**PdPt3Si4 (Pm): strain along [100] under uniaxial stress needed for a chosen uniaxial stress**

This search looks for the strain along [100] under uniaxial stress that brings the uniaxial stress of PdPt3Si4 (Pm) to −1.465 GPa, within 0.300 GPa, using PBEsol in the unnamed plane-wave code. Possible settings: -1.5, -0.75, +0.75 and +1.5 % only.

The first run, at +0.75 %, gives 1.268 GPa. Current result too high, and more stretching needs more tensile stress, so the search moves to −0.75 %. Result: −1.427 GPa. Close enough to −1.465 GPa, and the search stops here.